Using the unnamed code and PBEsol, we search for the shear strain between [110] and [001] at which GaN (zinc blende) reaches a maximum zone-centre phonon frequency without LO shift of 550 cm⁻¹ within 1 cm⁻¹. Calculations are available only at the following settings: 0, +1.5, +3 and +4.5 %.

Starting at 0 %, the calculation yields 537 cm⁻¹. Since the opening run sat at an end of the available settings and fell short of the target, the search can move in one direction only. The next candidate is +3 %, which yields 546 cm⁻¹. Next, a straight line through the two latest points suggests about +4.3 %. The nearest available choice, +4.5 %, yields 550 cm⁻¹. That value lies close enough to the target of 550 cm⁻¹, and the search stops after three runs.